For Co2Pd (CdI2 type), the strain along [0001] under uniaxial stress is sought at which the density equals 9.959 g/cm³ to within 0.008 g/cm³. The runs use PET-OMat-S in UPET. Calculations can be done at -1.5, -0.75, 0, +0.75 and +1.5 % and at no other setting.

The first run, at +1.5 %, gives 9.800 g/cm³. It is known that stretching a crystal usually lowers its density. With the current value too low, the search continues at +0.75 %, which yields 9.842 g/cm³. A straight line through the last two runs reaches the target at about -1.34 %. The nearest setting available is -1.5 %, which gives 9.964 g/cm³. This is within the tolerance, and the search ends.